Choosing among crystals that contain boron by their minimum direct gaps

We search 16 crystals that contain boron for a minimum direct gap of 2.738 eV, allowing 0.200 eV. The candidates are calculated one after another with PBEsol, using SIESTA 5.4.2. The table below lists the mean nearest-neighbour distance of every candidate, taken from earlier calculations.

| candidate | structure | mean nearest-neighbour distance (Å) |
|---|---|---|
| BP | wurtzite | 1.967 |
| Ga3InB4O12 | R32 | 1.513 |
| BPO4 | I-4 | 1.485 |
| BP | zinc blende | 1.972 |
| B3AsN2 | I-4m2 | 1.703 |
| AlBN2 | R3m | 1.648 |
| AlBP2 | P-4m2 | 2.121 |
| AlCu2BSe4 | I-4 | 2.217 |
| LiAgB2S4 | I-4 | 2.076 |
| Al5BN6 | R3 | 1.764 |
| Al3InB2N6 | Cm | 1.675 |
| Al3BN4 | P-43m | 1.739 |
| AlBAs2 | Cm | 2.192 |
| VBS4 | I-4 | 1.983 |
| LiBS2 | R3m | 1.977 |
| Al3B2N5 | R3m | 1.695 |

Among crystals that contain boron, a larger mean nearest-neighbour distance mostly goes with a smaller minimum direct gap, according to earlier results. We use this to choose the next candidate.

The search starts with VBS4, which gives 0.515 eV.

The result is below the target. We therefore turn to a crystal with a smaller mean nearest-neighbour distance, namely Al3B2N5 (1.695 Å), and obtain 3.830 eV.

The linear estimate from the last two results is a mean nearest-neighbour distance of about 1.790 Å. Of the crystals left, Al5BN6, at 1.764 Å, is nearest, and it gives 4.406 eV.

The rule of thumb fails for Al5BN6, whose result moved away from the target. So the mean nearest-neighbour distance is not the whole story. We continue the search. To bring the value down, we pick a crystal whose mean nearest-neighbour distance is larger: BP (wurtzite), at 1.967 Å. The result is 2.695 eV.

This is the crystal we were looking for, so the search ends here.